The task is to find the biaxial strain in the (0001) plane at which TiSiC2 (R3m) has a mean nearest-neighbour distance of 1.923 Å, within 0.001 Å. The runs use PBEsol in VASP 6.6.1. The set of possible settings is fixed. It consists of -0.75, 0, +0.75 and +1.5 %.

Start at 0 %. Result: 1.928 Å.

Because stretching a crystal usually moves its atoms apart and the current value is too high, the next setting to try is -0.75 %. This yields 1.923 Å. The tolerance is met. The search stops here.